Which of 12 crystals that contain aluminium has a minimum direct gap within 0.100 eV of 2.124 eV? Candidates are calculated one by one with TASK in GPAW 26.7.0. Geometries come from a prior relaxation with HSE06. The mean atomic mass is already known for every candidate and is listed below.

```
candidate     structure  mean atomic mass (u)
Sc2AlN3            C2/c                 26.49
AlAgS2             P3m1                 49.74
AlCd2AgS4         I-42m                 60.99
AlCd2AgTe4        I-42m                108.76
AlCd2AgSe4        I-42m                 84.44
AlAuSe2           I-42d                 95.47
Ba2TaAlO6         Fm-3m                 57.86
AlAuTe2           I-42d                119.79
AlCuO2             R-3m                 30.63
AlCuTe2           I-42d                 86.43
AlSb        zinc blende                 74.37
AlN           rock salt                 20.49
```

The candidates are crystals that contain aluminium. For such crystals that contain aluminium, earlier results link a higher mean atomic mass with a smaller minimum direct gap in most cases. The choice relies on this link.

The first calculation, for AlSb, yields a minimum direct gap of 3.009 eV. The value exceeds the target, so the search moves to a higher mean atomic mass. AlAuSe2, at 95.47 u, gives 1.300 eV. Joining the two most recent results by a straight line indicates a mean atomic mass of about 85.30 u. Among those left, AlCd2AgSe4 (84.44 u) lies nearest and gives 2.191 eV. The result matches the target of 2.124 eV within the tolerance, so this crystal is the one sought.